Finding the biaxial strain in the (0001) plane that gives Si3GeO8 (P321) the strain normal to the plane we want

Here we're looking for the biaxial strain in the (0001) plane that gives Si3GeO8 (P321) a strain normal to the plane of 0.229 %, within 0.050 %. The calculations are done with PBEsol in VASP. We can only run it at -2, -1, +1 and +2 %, so those are the settings to pick from.

First try: +2 %, which gives -0.466 %. So far the result is too low. The physics helps here: a crystal that is stretched in a plane usually gets thinner across it. Following that, we pick +1 %, which comes out at -0.237 %. From a straight line through the last two runs, the target should be around -1.0 %. We run at -1 %, the nearest available setting, and get 0.249 %. That lands inside the tolerance around the target of 0.229 %, so we stop.